Which of 14 crystals that contain tin has a band gap of 0.845 eV, within 0.100 eV? Candidates are calculated one at a time with rSCAN in GPAW 26.7.0. Before these calculations, all crystal structures had been relaxed with PBE. The mean atomic mass of each candidate is already known and is listed below.

| candidate | structure | mean atomic mass (u) |
|---|---|---|
| SiSn3O8 | Immm | 42.68 |
| Cs2SnCl6 | Fm-3m | 66.36 |
| SnC | zinc blende | 65.36 |
| CuAuSn4Pb4 | C2 | 156.42 |
| SiGeSn2 | Pmm2 | 84.53 |
| Rb4SnS4 | P-43m | 65.42 |
| K2SnCl6 | P4/mnc | 45.51 |
| Al2Sn | Immm | 57.56 |
| SnO2 | C2/c | 50.24 |
| CsRb2Sn3Br9 | P-3m1 | 91.94 |
| HgSn2Te2Se | P-3m1 | 128.70 |
| Ag2SnCl6 | P4/mnc | 60.79 |
| TiSnPb2O6 | P4mm | 67.70 |
| SiGe2SnO8 | C2 | 35.00 |

Earlier results for crystals that contain tin show that those with a higher mean atomic mass mostly have a smaller band gap. This guides the choice among the candidates.

1. Starting with SiSn3O8, the result is 1.834 eV.
2. Above target, so the next pick is TiSnPb2O6, whose mean atomic mass, 67.70 u, is higher. Result: 2.464 eV.
3. This goes the wrong way, with TiSnPb2O6 further from the target than the previous candidate. More than mean atomic mass matters here, and the search carries on. With the value too high, HgSn2Te2Se comes next for its higher mean atomic mass of 128.70 u, and it gives 0.000 eV.
4. Below target, so the next pick is CsRb2Sn3Br9, whose mean atomic mass, 91.94 u, is lower. Result: 0.798 eV.

This is the crystal we were looking for, so the search stops here.